At which strain along [100] under uniaxial stress does the volume per atom of TiTaSi4 (F222) come to 14.693 Å³, within 0.020 Å³? The following runs with r2SCAN in VASP settle this. Only the settings 0, +1.5, +3 and +4.5 % can be used for runs.

A first run at +1.5 % yields 14.372 Å³.

The current value is too low. Since stretching a crystal usually gives it more volume, the next setting has to lie on the side that corrects this, which is +3 %. It gives 14.526 Å³.

A straight line through the last two runs reaches the target at about +4.6 %. The nearest setting available is +4.5 %, which gives 14.681 Å³.

That is close enough: 14.681 Å³ at +4.5 %. The search is finished after three runs.